## Dependence of the density of ZnCd5S6 (P3m1) on the biaxial strain in the (0001) plane

The aim is to find the biaxial strain in the (0001) plane at which the density of ZnCd5S6 (P3m1) reaches 4.817 g/cm³, within 0.006 g/cm³. Calculations with PBEsol in the unnamed plane-wave code are used to answer this. Calculations are available only at the settings -1, -0.5, 0, +0.5 and +1 %.

The initial run is made at +1 % and gives 4.720 g/cm³. It is established that stretching a crystal usually lowers its density. Since the value so far is too low, the search moved to 0 %, where the calculation gave 4.773 g/cm³. The last two results, joined by a straight line, point to about -0.83 %. Since the nearest available setting is -1 %, the next run is made there. It gives 4.828 g/cm³. The target is bracketed by the runs at -1 % and 0 %. A calculation at -0.5 %, in between, gives 4.800 g/cm³. Although the target of 4.817 g/cm³ lies between the results for -1 % and -0.5 %, which are adjacent settings, neither result is within the tolerance. Of the two, -1 % comes closest, giving 4.828 g/cm³. Interpolating linearly between them, the target would be reached at about -0.80 %.